Finding the biaxial strain in the (0001) plane at which MoS2 (P6_3/mmc) reaches a target band gap

We sought the biaxial strain in the (0001) plane at which the band gap of MoS2 (P6_3/mmc) reaches 0.647 eV, within 0.006 eV, using LDA calculations in GPAW. Only the settings 0, +0.75, +1.5 and +2.25 % are accessible in the present set of runs.

Starting from 0 %, we obtain 0.696 eV. +0.75 % was tried next, because the first run, made at the end of the range of settings, gave a value that was too high and left candidates on one side only. It gave 0.670 eV. Linear estimation from the last two results places the target near +1.41 %, so we ran +1.5 %, which yields 0.651 eV. No further settings were tried, as this value falls within the tolerance. The search thus required three runs.